Calculations with PBEsol in the unnamed plane-wave code were used to find the pressure at which Zn3CdTe3Se (P3m1) has a maximum zone-centre phonon frequency without LO shift of 212.23 cm⁻¹, within 1.00 cm⁻¹. Only 0, 1.5, 3 and 4.5 GPa are available as settings for these runs.

A value of 198.70 cm⁻¹ was obtained from the first run, at 0 GPa.
Since the first run already used an extreme setting and its value came out too low, the search could only continue in one direction. The next run was made at 3 GPa, which gave 212.78 cm⁻¹.
This lies within the tolerance, and the search was stopped after two runs.
An interpolation between the runs places exactly 212.23 cm⁻¹ at about 2.88 GPa.